We set out to find which of 12 crystals of space group Cm has an effective hole mass of 0.411 mₑ, within 0.020 mₑ, calculating the effective hole mass with GLLB-SC in GPAW for one candidate at a time. The geometries entering these calculations come from an earlier relaxation with r2SCAN.

The minimum direct gap of each candidate is known from earlier calculations and is listed in the table below.

```
candidate,minimum direct gap (eV)
Ge2SnS3,0.73
Zn2BeHg3S6,1.44
Y2Al3BN6,4.22
Ge2Bi2Se5,0.97
Ge2TeS,0.94
Zr2Hf2SeS7,1.37
ZnCdHgTe3,0.69
Ge2TeSe,1.08
Mg2ZnCdSeS3,3.76
YScIn2N4,2.37
Si2Ge2Sn,0.82
ZnCd5S6,2.40
```

Earlier results for crystals of space group Cm show that those with a larger minimum direct gap mostly also have a larger effective hole mass, and this was used to guide the choice of candidates.

1. Our starting point was Si2Ge2Sn, for which the calculation gave 0.118 mₑ.
2. The result was too low. We therefore chose a candidate with a larger minimum direct gap, YScIn2N4 with 2.37 eV, and obtained 0.688 mₑ.
3. Following a straight line through the previous two results, we looked for a minimum direct gap near 1.62 eV. The best match left was Zn2BeHg3S6, with 1.44 eV, and it gave 0.400 mₑ.

With this result the sought crystal had been found, and no further candidates were examined.